Screening crystals of space group P-6m2 for a particular density

One at a time, 12 crystals of space group P-6m2 are examined with PBEsol in VASP 6.6.1 to find a crystal whose density comes to 5.643 g/cm³, within 0.300 g/cm³.

The candidates are listed below together with their mean atomic mass, which is known beforehand.

| candidate | mean atomic mass (u) |
|---|---|
| Ti4AlBiC2 | 56 |
| Zr2HfNbN4 | 64 |
| Ti2P4Te | 50 |
| Cd3Te2Se | 112 |
| HfTa2N3 | 97 |
| MgTiInC | 50 |
| InNi2Ag | 85 |
| HfTaAlC | 100 |
| Co6RuW | 80 |
| GeC | 42 |
| GaAg2Au | 121 |
| Nb4CrC2N3 | 49 |

For crystals of space group P-6m2, earlier work suggests a general tendency: where the mean atomic mass is higher, the density is mostly higher as well. The search makes use of this.

1. Calculated first, InNi2Ag has a density of 8.927 g/cm³.
2. Since the value is too high, the next candidate should have a lower mean atomic mass. Ti4AlBiC2, with 56 u, gives 6.427 g/cm³.
3. A linear estimate from the last two results gives a mean atomic mass of about 47 u. Nb4CrC2N3 is nearest among those left. Its mean atomic mass is 49 u, and it gives 7.911 g/cm³.
4. Despite its mean atomic mass, Nb4CrC2N3 leaves the value further from the target than before. The guide is imperfect, and the search goes on from here. Since the value is too high, the next candidate should have a lower mean atomic mass. GeC, with 42 u, gives 5.754 g/cm³.

That matches the target of 5.643 g/cm³, so this crystal is the one being looked for.